## Looking through crystals that contain osmium for a given volume per atom

This section describes a search among 10 crystals that contain osmium for a volume per atom of 14.78 Å³, allowing 0.20 Å³. Candidates are calculated one at a time with PBE+U in VASP 6.6.1.

The table below gives the mean atomic mass of each candidate, which is known beforehand.

<table>
<tr><th>candidate</th><th>structure</th><th>mean atomic mass (u)</th></tr>
<tr><td>Gd2OsSi3</td><td>P6_3/mmc</td><td>98</td></tr>
<tr><td>EuOs4Bi12</td><td>Im-3</td><td>201</td></tr>
<tr><td>Li3Gd2Os</td><td>P6_3/mmc</td><td>88</td></tr>
<tr><td>Ca2FeOsO6</td><td>P2_1/c</td><td>42</td></tr>
<tr><td>EuOs2C2</td><td>Fddd</td><td>111</td></tr>
<tr><td>Gd2Co3OsGe4</td><td>P-4m2</td><td>97</td></tr>
<tr><td>Gd2OsRe3</td><td>P6_3/mmc</td><td>177</td></tr>
<tr><td>Ba4MnOs2O12</td><td>R3m</td><td>62</td></tr>
<tr><td>Gd2GaOs2B2</td><td>C2/c</td><td>112</td></tr>
<tr><td>Ba2VOsO6</td><td>P-3m1</td><td>61</td></tr>
</table>

We know from earlier results that, within crystals that contain osmium, a higher mean atomic mass usually comes with a larger volume per atom, and we let this guide the choice. For Ba2VOsO6, the first candidate, the calculation yields 13.72 Å³. The result lies below the target, and we therefore turn to a crystal with a higher mean atomic mass: Ba4MnOs2O12, whose mean atomic mass is 62 u. It gives 14.86 Å³. This is close enough to the target of 14.78 Å³, so this is the crystal we set out to find.